## Identifying crystals of space group Fddd that contain boron with a target volume per atom

Among 8 crystals of space group Fddd that contain boron, we seek one with a volume per atom of 14.52 Å³ to within 0.09 Å³, calculating the volume per atom with PBE in VASP 6.6.1 for one candidate at a time. Each candidate is listed below together with its mean atomic mass, which is known beforehand.

| candidate | mean atomic mass (u) |
|---|---|
| DyV2B2 | 57 |
| NdMn2B2 | 55 |
| CaNi2B2 | 36 |
| TbV2B2 | 56 |
| CaCo2B2 | 36 |
| RuB2 | 41 |
| LaFe2B2 | 54 |
| PrCr2B2 | 53 |

In the case of crystals of space group Fddd that contain boron, earlier work shows that a higher mean atomic mass is largely associated with a larger volume per atom, and the search is steered accordingly.

1. The first candidate, RuB2, gives a volume per atom of 8.97 Å³.
2. With the value too low, a higher mean atomic mass is sought, and DyV2B2 (57 u) is selected. It returns 14.46 Å³.

This crystal therefore meets the criterion of 14.52 Å³, and the search concludes after two runs.